Locating the biaxial strain in the (001) plane that yields a desired density for W2MoSi3Ge3 (Cm)

For W2MoSi3Ge3 (Cm), we vary the biaxial strain in the (001) plane until the density matches 9.78 g/cm³ to within 0.02 g/cm³, calculated with SevenNet-l3i5 in SevenNet. The accessible settings are restricted to -1.5, -0.75, 0, +0.75 and +1.5 %.

We start at +0.75 % and obtain 9.61 g/cm³. The value obtained so far is too low. It is known that stretching a crystal usually lowers its density, so the search moves to -0.75 % and obtains 9.78 g/cm³. This value falls inside the tolerance, which concludes the search.